Candidates: 14 crystals that contain iodine. Wanted: a band gap of 1.6 eV, tolerance 0.1 eV. The band gap is computed candidate by candidate with PBE+D3(BJ) in VASP 6.6.1.

The following table gives the formation energy of each candidate. All values come from earlier calculations.

```
candidate	structure	formation energy (eV/atom)
ZrHfI4Cl4	P2	-1.58
YSbI6	R3	-1.21
In2PI	R3m	-0.16
Rb3HI2	P4/mmm	-1.12
AlGa2Pd3I2	I-4m2	-0.51
Bi2Te2ICl	P3m1	-0.56
NaI	P6_3/mmc	-1.45
Ag2ICl	P4mm	-0.40
LaI3	R-3	-1.82
MnPbI2Cl2	P2/m	-1.00
NbBi2SbI2	P-6m2	0.05
Ag4I3Cl	P3m1	-0.39
SbAsSeSI2	Pm	-0.41
BiSbS2I2	Pmn2_1	-0.59
```

For crystals that contain iodine, earlier results link formation energy and band gap. A higher formation energy mostly means a smaller band gap. The next candidate is chosen on that basis. Candidate 1 is Rb3HI2. The calculated band gap is 3.2 eV. The value is too high, so the search moves to a higher formation energy. Ag2ICl has -0.40 eV/atom, and its result is 1.3 eV. By a straight line through the last two points, the target lies at a formation energy of about -0.51 eV/atom. The next pick is AlGa2Pd3I2 (-0.51 eV/atom), which gives 0.0 eV. The rule of thumb fails for AlGa2Pd3I2. Other factors besides the formation energy matter. The search continues. Being below the target, the result points to a crystal with a lower formation energy. For MnPbI2Cl2, with -1.00 eV/atom, the calculation gives 1.6 eV. This is the crystal the search was for. The search ends.